Problem: for InAs (wurtzite), which biaxial strain in the (10-10) plane brings the mean nearest-neighbour distance to 2.627 Å within 0.001 Å? Each trial is an SCAN+rVV10 calculation in VASP. We may compute the crystal at -0.8, 0, +0.8 and +1.6 % and at no other setting.

At +1.6 %, the first run gives 2.632 Å.

The value is too high. We know that stretching a crystal usually moves its atoms apart, so +0.8 % is the setting to try, and it yields 2.630 Å.

Not far enough yet. The next run, further along at 0 %, gives 2.627 Å.

This matches 2.627 Å within the tolerance, which ends the search.